We have 17 point defects in crystals that contain tungsten and want the one whose substitution energy is 0.817 eV, within 0.050 eV. Each candidate gets its own PBEsol calculation in the unnamed plane-wave code, one after another.

Here is the change in volume per atom for each candidate, taken from earlier calculations:

```json
[
  {"candidate": "W5Si6Ge4", "crystal structure": "Cm", "defect": "Zn-doped, cell of 30 atoms", "change in volume (%)": -0.119},
  {"candidate": "NbWMo", "crystal structure": "P3m1", "defect": "Zr-doped, cell of 27 atoms", "change in volume (%)": 0.550},
  {"candidate": "WP", "crystal structure": "WC type", "defect": "B-doped, cell of 36 atoms", "change in volume (%)": -1.242},
  {"candidate": "Ta15W", "crystal structure": "Pm-3m", "defect": "Nb-doped, cell of 32 atoms", "change in volume (%)": -0.040},
  {"candidate": "Co3W", "crystal structure": "P6_3/mmc", "defect": "Zn-doped, cell of 24 atoms", "change in volume (%)": 1.025},
  {"candidate": "Hf4WC5", "crystal structure": "R-3m", "defect": "Zr-doped, cell of 30 atoms", "change in volume (%)": 0.350},
  {"candidate": "Nb3W", "crystal structure": "Pmmm", "defect": "Re-doped, −0.8% biaxial strain in the (100) plane, cell of 32 atoms", "change in volume (%)": -0.536},
  {"candidate": "Rh2WO6", "crystal structure": "P4_2/mnm", "defect": "V-doped, cell of 36 atoms", "change in volume (%)": -1.287},
  {"candidate": "Ta5W4Mo", "crystal structure": "P4/mmm", "defect": "Hf-doped, cell of 40 atoms", "change in volume (%)": 0.362},
  {"candidate": "RuWSi", "crystal structure": "P-62m", "defect": "Al-doped, cell of 27 atoms", "change in volume (%)": 0.514},
  {"candidate": "W4Si5Ge3", "crystal structure": "Amm2", "defect": "As-doped, cell of 24 atoms", "change in volume (%)": 0.214},
  {"candidate": "Ta2W2CN3", "crystal structure": "P3m1", "defect": "O-doped, cell of 32 atoms", "change in volume (%)": 0.669},
  {"candidate": "TiAl2W3C2", "crystal structure": "P3m1", "defect": "Mo-doped, cell of 32 atoms", "change in volume (%)": 0.008},
  {"candidate": "Ta2NbWMo2", "crystal structure": "Cmm2", "defect": "Hf-doped, cell of 24 atoms", "change in volume (%)": 0.602},
  {"candidate": "TiW", "crystal structure": "Cmmm", "defect": "Sc-doped, cell of 32 atoms", "change in volume (%)": 0.757},
  {"candidate": "W4Mo", "crystal structure": "R-3m", "defect": "Nb-doped, cell of 35 atoms", "change in volume (%)": 0.339},
  {"candidate": "W2MoN3", "crystal structure": "P-6m2", "defect": "C-doped, +2% biaxial strain in the (0001) plane, cell of 24 atoms", "change in volume (%)": -0.097}
]
```

What guides the choice is a trend in earlier results for point defects in crystals that contain tungsten: where the change in volume per atom is larger, the substitution energy is mostly higher too.

Our first pick is B-doped WP. It comes out at 0.497 eV.

Since that is too low, Re-doped Nb3W, with a larger change in volume per atom of -0.536 %, is next. Result: -0.770 eV.

The result for Re-doped Nb3W moved away from the target, against the rule of thumb, so the change in volume per atom isn't the whole story. Still, the search goes on. We're below the target, so we pick Zn-doped Co3W, whose change in volume per atom of 1.025 % is larger. That gives 0.780 eV.

So this is the crystal we were looking for.